Selecting one of the crystals of space group P3 by bulk modulus

Which of 9 crystals of space group P3 has a bulk modulus of 43.09 GPa, within 9.00 GPa? I calculated the bulk modulus with SevenNet-l3i5 in SevenNet 0.13.0, one candidate at a time.

I start from the volumes per atom obtained in earlier calculations, which the table below gives for each candidate.

\begin{tabular}{lr}
\hline
candidate & volume per atom (Å³) \\
\hline
SrAlGaGe2O8 & 15.42 \\
Ta3V3C2N & 12.38 \\
Ta3Mo3C2N & 13.18 \\
K3S2O & 27.04 \\
AlGaI6O18 & 15.13 \\
Ta2NbC3 & 12.10 \\
Mg4Ta2O9 & 11.42 \\
Hf3Ta3C2N & 15.03 \\
Ta3W3C2N & 13.09 \\
\hline
\end{tabular}

I relied on a trend seen in earlier results for crystals of space group P3: where the volume per atom is larger, the bulk modulus mostly falls.

My first calculation was for Ta3Mo3C2N. The result is 248.48 GPa. Since the result is too high, the next candidate has a larger volume per atom. I chose K3S2O (27.04 Å³), which gives 26.32 GPa. Too low, so I looked for a smaller volume per atom and took SrAlGaGe2O8 (15.42 Å³). The result is 79.62 GPa. I made three runs in total and did not find the crystal I was looking for. By the rule behind the search and the values obtained, its volume per atom should lie between 15.42 Å³ and 27.04 Å³. None of the candidates left untried falls in that window. The nearest value came from K3S2O, with 26.32 GPa.